MACE-MPA-0 calculations in MACE are run on 10 crystals that contain yttrium, one at a time, until one shows a maximum zone-centre phonon frequency without LO shift of 692 cm⁻¹ within 20 cm⁻¹.

Each candidate's volume per atom is already available from earlier calculations, as shown here.

| candidate | volume per atom (Å³) |
|---|---|
| YAlInN3 (P3m1) | 12.1 |
| LaYO3 (P3m1) | 15.3 |
| YNiCu (Imma) | 16.2 |
| LaYGa2O6 (I-42m) | 11.7 |
| YSc3Ga3In2Sb9 (P31m) | 26.5 |
| YSc3GaN5 (I4mm) | 12.0 |
| YZn (CsCl type) | 22.9 |
| Y6ScGaN8 (P2/m) | 13.8 |
| DyYN2 (P4/mmm) | 14.8 |
| YTaSi2O8 (I-4) | 10.3 |

Among crystals that contain yttrium, a larger volume per atom has mostly gone with a lower maximum zone-centre phonon frequency without LO shift in earlier results, and the search uses this.

The search starts with DyYN2, which yields 428 cm⁻¹. The result lies below the target. A crystal with a smaller volume per atom comes next, YTaSi2O8 (10.3 Å³), and gives 823 cm⁻¹. The last two results, joined by a straight line, point to a volume per atom of roughly 11.8 Å³. Among those left, LaYGa2O6 is closest at 11.7 Å³, and its result is 698 cm⁻¹. That matches the target of 692 cm⁻¹, and the search among the crystals stops here.